### Searching crystals that contain nickel for a given effective electron mass

Which of 13 crystals that contain nickel has an effective electron mass of 0.82 mₑ, within 0.05 mₑ? The effective electron mass is calculated with PBEsol in Quantum ESPRESSO 7.5, one candidate at a time.

We begin from earlier calculations, which give the following band gap for the candidates.

| candidate | structure | band gap (eV) |
|---|---|---|
| TiNi4SiO8 | F-43m | 0.7 |
| Hf4NiPt3Ge4 | R3m | 0.8 |
| Ti4NiPt3Ge4 | R3m | 0.8 |
| Ti2AlNi2Sb | R3m | 0.5 |
| HfTi3Ni4Si4 | P-43m | 0.8 |
| CsKNiF6 | F-43m | 1.7 |
| HfNiSi | half-Heusler | 0.7 |
| TiNiGe | half-Heusler | 0.7 |
| YNiSb | half-Heusler | 0.3 |
| Ti2Ni2SiGe | R3m | 0.7 |
| MnNiAs2O6 | R3m | 0.5 |
| Zr4NiPt3Ge4 | R3m | 0.9 |
| TiNiSn | half-Heusler | 0.5 |

Earlier results for crystals that contain nickel show that those with a larger band gap mostly have a larger effective electron mass. This guides the choice.

First, Ti2Ni2SiGe is calculated. The result is 0.88 mₑ.

This is too high, so the next candidate should have a smaller band gap: Ti2AlNi2Sb, with 0.5 eV. It gives 0.86 mₑ.

No further crystals need to be checked, since this one is within the tolerance of the target.